Search over strain along [100] under uniaxial stress for a target transverse strain in Al5In2Sb4AsP2 (Cm)

This section follows a search for the strain along [100] under uniaxial stress that brings the transverse strain of Al5In2Sb4AsP2 (Cm) to 0.323 %, with a tolerance of 0.030 %, based on PBEsol runs in the unnamed code. Runs are available at -1, -0.5, +0.5 and +1 % and at no other settings, which means the setting in question can only be one of these.

Starting at +0.5 %, the calculation gives -0.162 %.

It is known that a crystal that is stretched in one direction usually shrinks across it. With the current value too low, this pointed the search toward -1 %, and the run there gave 0.330 %.

That is close enough to 0.323 % to fall within the tolerance, and no further runs were needed.